The band gap of HfGe2SnO8 (Cmm2) depends on the biaxial strain in the (010) plane. We look for the setting that gives 3.46 eV, within 0.06 eV. Each run uses mBJ in VASP 6.6.1. PBEsol provides the relaxed structures. The calculations here start from them. The runs exist for -2.4, -1.2, 0, +1.2 and +2.4 %, and for no other settings.

We start at +2.4 %. The result is 2.97 eV.

With the first run placed at the extreme end of the range and its result too low, the search could only move in one direction. +1.2 % was therefore tried next, giving 3.27 eV.

We draw a straight line through the last two results. It hits the target near +0.4 %. We run at 0 %, the closest setting, and get 3.57 eV.

The search ends without a match. Results for 0 % and +1.2 % bracket the target of 3.46 eV, but both miss the tolerance. We report 0 % as the closest, at 3.57 eV. Linear interpolation puts the target near +0.4 %.